For Ge (diamond), the biaxial strain in the (001) plane is to be found at which the strain normal to the plane equals 1.62 % to within 0.20 %. The question is answered by calculations with Tersoff, using LAMMPS. No settings other than -2.4, -1.2, +1.2 and +2.4 % were considered in the calculations.

A first run is made at +2.4 %. It gives -1.53 %. The next run used +1.2 %, which gave -0.76 %. This setting was chosen on the side indicated by physics, since a crystal that is stretched in a plane usually gets thinner across it and the preceding value was too low. The last two runs, joined by a straight line, place the target at about -2.5 %. At -2.4 %, the nearest setting available, 1.60 % is obtained. This value lies within the tolerance, so the search was concluded after three runs.